The task is to find which of 9 films that contain aluminium has an ionisation energy of 6.510 eV, within 0.090 eV. The ionisation energy is computed with HSE06@PBE in GPAW, one candidate at a time. Structural relaxation was done separately, with PBEsol, ahead of the calculations reported here. The table below lists the band gap of each candidate, taken from earlier calculations.

| candidate | crystal structure | film | band gap (eV) |
|---|---|---|---|
| AlGa2In3As3P3(010) | Cm | 18.3 Å | 1.416 |
| YAlO3(11-20) | P3m1 | 6.6 Å | 5.156 |
| Ga3AlN4(010) | Cm | 4.7 Å | 2.691 |
| LiAlS2(11-20) | P3m1 | 5.6 Å | 3.995 |
| Al2GaIn2P5(010) | Cm | 6.0 Å | 1.255 |
| AlH3(001) | Pnnm | 8.6 Å | 3.314 |
| Al2SiO5(001) | Cmcm | 13.6 Å | 6.854 |
| TaAlO4(010) | C2/c | 15.0 Å | 5.045 |
| Al2GaAs3(100) | I-4m2 | 4.0 Å | 2.459 |

For films that contain aluminium, previous results indicate that the ionisation energy mostly rises with the band gap: a larger band gap tends to mean a higher ionisation energy. The choice of candidate follows this trend.

First up is TaAlO4(010), with a calculated ionisation energy of 8.223 eV.

To bring the value down toward the target, we try a smaller band gap. Al2GaAs3(100), at 2.459 eV, gives 5.919 eV.

According to a straight line through the two most recent results, the target corresponds to a band gap of about 3.122 eV. The candidate closest to this value is AlH3(001), with 3.314 eV, and it produces 6.449 eV.

That result is within the tolerance, so this crystal is the one sought.